## The strain along [110] under uniaxial stress at which Sc3AlN4 (P4/mmm) reaches a given volume per atom

The question here is what strain along [110] under uniaxial stress brings the volume per atom of Sc3AlN4 (P4/mmm) to 10.18 Å³, within 0.01 Å³. Runs with PET-OMAD-S+D3(BJ) in UPET 0.3.1 are used to find it. The settings covered by the runs are -2.4, -1.2, 0, +1.2 and +2.4 %. No other settings can be checked with this data.

The first run, at 0 %, gives 10.28 Å³. Because stretching a crystal usually gives it more volume, a value that is too high tells us which side to search next. The next setting is -1.2 %, with a result of 10.20 Å³.

The result came closer to the target but did not reach it, so the search continues to -2.4 %. There the result is 10.13 Å³. The search ends without a match. Of the available settings, -2.4 % and -1.2 % are neighbours, and their results fall on either side of 10.18 Å³. Neither lies within the tolerance. The nearer one is -1.2 %, at 10.20 Å³. Interpolating linearly between them gives about -1.5 % for the target.